Calculations with PBEsol in VASP are used to search 10 films that contain nitrogen for one with an ionisation energy of 4.15 eV, within 0.05 eV. Only one candidate is calculated at a time.

Earlier calculations give the mean nearest-neighbour distance of the candidates, which is tabulated below.

```
candidate,crystal structure,film,mean nearest-neighbour distance (Å)
Sb3N5(001),Cmcm,10.4 Å,2.0361
AlGaInN3(001),P2_1,14.7 Å,1.9166
MgCd2C3N6(010),C2/m,5.2 Å,1.4595
Al3AsPN(11-20),P3m1,7.3 Å,2.1092
AlGaPN(11-20),P3m1,6.9 Å,1.9798
GaAlN2(010),Pmc2_1,10.9 Å,1.8663
ScInN2(100),C2/m,6.9 Å,2.2191
Al3SbPN(010),Cm,5.4 Å,2.0861
ScAlGaN3(010),Imm2,6.5 Å,2.0722
AlGa2N3(11-20),P3m1,4.7 Å,1.8471
```

For films that contain nitrogen, earlier results indicate that the ionisation energy is mostly lower where the mean nearest-neighbour distance is larger. This trend is used in choosing the next candidate. The search is begun with Al3SbPN(010), for which 5.05 eV is obtained. As the result is too high, ScInN2(100) is taken next, its mean nearest-neighbour distance of 2.2191 Å being larger. The calculation gives 4.13 eV. This result is within the tolerance of the target, so the search among the crystals is complete.